The question for this part of the work was at what pressure the lattice parameter a of Zn2Al2O5 (P6_3/mmc) comes to 3.0490 Å, within 0.0030 Å. We answered it with rigid-ion Morse calculations in LAMMPS 22 Jul 2025. Our runs are restricted to 0, 4, 8 and 12 GPa, which means any answer must come from among these points.

Our starting point was 0 GPa, where the calculation gave 3.0657 Å.
The value obtained so far was too high, and since pressure usually shortens the lattice parameters, the search moved to 8 GPa, which gave 3.0304 Å.
A straight line through the last two runs reaches the target at about 3.8 GPa. The nearest available setting is 4 GPa, and the run there gave 3.0473 Å.
Since this is within the tolerance, the search was complete.